The aim was to find which of 11 crystals that contain niobium had an effective electron mass of 1.127 mₑ, within 0.100 mₑ. The effective electron mass was calculated with PBE in VASP, one candidate at a time.

Earlier calculations had already given the band gap of every candidate. These values were as follows.

| candidate | structure | band gap (eV) |
|---|---|---|
| NbVTl6O8 | Amm2 | 1.94 |
| TaNb2VO10 | P1 | 1.62 |
| TaNbH2O6 | C2/c | 3.67 |
| TaNbTl6O8 | Amm2 | 1.16 |
| Rb3NbSe4 | I-42m | 2.05 |
| MgNb2O6 | P4_2/mnm | 2.17 |
| Cs3NbO8 | I-42m | 2.85 |
| NbAlO4 | Pmma | 3.29 |
| NbAsO4 | Pnna | 2.45 |
| NbBO4 | I4_1/amd | 2.65 |
| Nb2MnCoSb2 | R3m | 0.30 |

Earlier results for crystals that contain niobium had shown that those with a larger band gap mostly had a larger effective electron mass. This guided the choice of candidates.

1. Calculation began with MgNb2O6, whose effective electron mass came out at 1.625 mₑ.
2. Since the value was above the target, the search moved to a smaller band gap with NbVTl6O8, at 1.94 eV, which gave 0.715 mₑ.
3. From the last two results, a straight line gave a band gap of roughly 2.04 eV for the target. Rb3NbSe4, with 2.05 eV, was nearest among those left and gave 1.126 mₑ.

This crystal met the tolerance, and the search stopped after three runs.